Workflow record: density of CdHgPCl (Pmm2) controlled by biaxial strain in the (010) plane

This search looked for the biaxial strain in the (010) plane that brought the density of CdHgPCl (Pmm2) to 5.40 g/cm³, with a tolerance of 0.02 g/cm³, using PBE+D3(BJ) in CP2K 2026.2. Calculations could be carried out only at -2.4, -1.2, 0, +1.2 and +2.4 %.

The search began at 0 %, which gave 5.60 g/cm³.

At this point the result was too high. It is known that stretching a crystal usually lowers its density. The search therefore moved to +2.4 %, which gave 5.40 g/cm³.

The tolerance was met at this point, and the search ended.